### Searching over volume per atom for a target pressure in ZnS (zinc blende)

Our question: at what volume per atom does the pressure of ZnS (zinc blende) reach -0.9 GPa, within 0.5 GPa? We answer it with B3LYP calculations in VASP. We can only run the calculation at a fixed set of settings. These are 18.543, 18.938, 19.332, 19.727, 20.516 and 20.91 Å³.

First try: 19.727 Å³. This gives 3.6 GPa.

So far the value is too high. Since a smaller volume means a higher pressure, the search moves to 20.91 Å³. That run gives -0.8 GPa.

This is within the tolerance, and the search ends. In total we made two runs.